## Matching a target band gap within crystals that contain selenium

We search among 11 crystals that contain selenium for a crystal with a band gap of 0.187 eV, within 0.040 eV. We calculate the band gap for one candidate at a time with PBE in the unnamed plane-wave code.

Earlier calculations provide the formation energy of each candidate, listed in the following table.

\begin{tabular}{lrr}
\hline
candidate & structure & formation energy (eV/atom) \\
\hline
ZnCd3Se2S2 & Pmm2 & -0.657 \\
HgCdSe2 & R3m & -0.419 \\
Cd2TeSe & P3m1 & -0.526 \\
Zn5TeSe3S & Imm2 & -0.658 \\
VCrSe4 & Imma & -0.528 \\
Cd10Te8SeS & Cm & -0.477 \\
PbSe & rock salt & -0.571 \\
ZnCd2Se2S & I-4m2 & -0.656 \\
Zn3Cd3Se5S & P3m1 & -0.655 \\
Ge3SnTe2Se2 & Pm & -0.196 \\
NaLuSeS & I4\_1md & -1.680 \\
\hline
\end{tabular}

The choice of candidates follows a trend seen in earlier results for crystals that contain selenium. In these, a higher formation energy usually comes with a smaller band gap. The first candidate is HgCdSe2, whose band gap comes out at 0.000 eV. The value falls short of the target. We therefore choose Cd2TeSe, whose formation energy is lower at -0.526 eV/atom, and obtain 0.174 eV. With this result inside the tolerance, the search identifies this crystal and concludes after two runs.